We want the biaxial strain in the (001) plane at which the minimum optical phonon frequency of SnSiO4 (Cmmm) reaches 128.4 cm⁻¹, within 0.9 cm⁻¹. PBEsol calculations in VASP answer this. Our data set gives results at -3, -2, -1 and 0 % only.

The search starts at 0 %, with a result of 135.0 cm⁻¹. The first run used a setting at one end of the range and gave a value that is too high. Only settings on one side remain. The next run therefore uses -2 %, which gives 120.6 cm⁻¹. A straight line through the last two runs reaches the target at about -0.9 %. The nearest available setting is -1 %. It gives 128.3 cm⁻¹. That is close enough to 128.4 cm⁻¹, and we stop here after three runs.